## Zr3HfO8 (P-4m2): adjusting the strain along [110] under uniaxial stress to reach a given density

Using Quantum ESPRESSO and PBE, we look for the strain along [110] under uniaxial stress at which the calculated density of Zr3HfO8 (P-4m2) equals 6.88 g/cm³, allowing a deviation of 0.01 g/cm³. Only 0, +0.8, +1.6 and +2.4 % are available as settings for the runs, and any answer must be chosen from among them.

At 0 %, where we start, the calculation gives 6.99 g/cm³. Since the value is too high and stretching a crystal usually lowers its density, there is no need to test settings on the other side. The next run, at +1.6 %, produces 6.92 g/cm³. If we draw a straight line through the two most recent results, it meets the target near +2.51 %. We therefore run at +2.4 %, the closest setting we can use, and get 6.88 g/cm³. Since the value now falls within the tolerance, no further runs are needed, and the search finishes after three runs.